## Mean nearest-neighbour distance of KYS2 (R-3m) as a function of biaxial strain in the (0001) plane

The mean nearest-neighbour distance of KYS2 (R-3m) depends on the biaxial strain in the (0001) plane. The setting at which it reaches 2.840 Å, within 0.002 Å, is located here by calculations with PBEsol in Quantum ESPRESSO 7.5. It should be understood that results can be obtained solely at -1.5, -0.75, 0, +0.75 and +1.5 %.

Starting at -0.75 %, one obtains 2.831 Å. The next run uses 0 % and gives 2.839 Å. This setting was chosen because the value so far was too low, and stretching a crystal usually moves its atoms apart. The result is thus close enough to the target, and the search is complete after two runs.